We have 15 crystals of space group P3m1 that contain sulfur. We want one with a band gap of 1.24 eV, give or take 0.06 eV. Each candidate is calculated separately with PBE+D3 in SIESTA 5.4.2.

Before any run, we have the mean atomic mass of each candidate. It is listed below.

```
candidate    mean atomic mass (u)
MgCd5Se4S2                   80.5
Ga4Se3S                      68.5
Zn3In2S6                     56.2
Cd5SnSe4S2                   88.4
SnSeS                        76.6
ZnCdSeS                      72.2
In4TeSeS2                    91.2
In4TeSe2S                    97.1
Ga4TeSeS2                    68.7
ZnCd5Se4S2                   84.0
Hg8Te2Se3S3                 137.1
Hg4TeSeS2                   134.1
MgZn3Se2S2                   55.3
Cd5HgSe4S2                   95.2
Zn5CdSeS5                    56.5
```

For crystals of space group P3m1 that contain sulfur, a higher mean atomic mass mostly goes with a smaller band gap. That is what earlier results show. So it guides which candidate we pick.

We start with Cd5SnSe4S2. The result is 0.79 eV.

That is too low. So we want a crystal whose mean atomic mass is lower. We take Ga4Se3S, with a mean atomic mass of 68.5 u. It gives 0.81 eV.

The value is below the target. Next comes a crystal with a lower mean atomic mass: MgZn3Se2S2, at 55.3 u. Its result is 1.72 eV.

The last two results define a straight line. That line reaches the target near a mean atomic mass of 62.3 u. So we take Zn5CdSeS5, at 56.5 u, and get 1.47 eV.

Here is where the search ends. The results so far, together with the rule we searched by, put the wanted crystal at a mean atomic mass between 56.5 u and 68.5 u. None of the untried candidates falls in that window. The closest we got was Zn5CdSeS5, at 1.47 eV. That took four runs in total.